For TaWMo2P4 (Pmm2), which biaxial strain in the (001) plane gives a strain normal to the plane of -0.94 %? A result within 0.10 % counts. We find out with RPBE in SIESTA 5.4.2. Keep the available settings in mind. They are -1.6, -0.8, +0.8 and +1.6 %, and nothing in between.

At -0.8 %, the first run gives 0.68 %. With the value too high, we look to what we know: a crystal that is stretched in a plane usually gets thinner across it. This points to +1.6 %, which gives -1.28 %. The results at -0.8 % and +1.6 % fall on either side of the target. We try +0.8 %, which lies between them, and get -0.65 %. Neither +0.8 % nor +1.6 % gives a result within the tolerance. These two settings sit next to each other, and -0.94 % lies between what they give. So there is no setting left to try. The nearest result comes from +0.8 %: -0.65 %. Joining the two results with a straight line gives about +1.17 % for the target.

All the runs above are gathered in the next table. The order is the order in which they were run.

```json
[
  {"strain (%)": -0.8, "normal strain (%)": 0.68},
  {"strain (%)": 1.6, "normal strain (%)": -1.28},
  {"strain (%)": 0.8, "normal strain (%)": -0.65}
]
```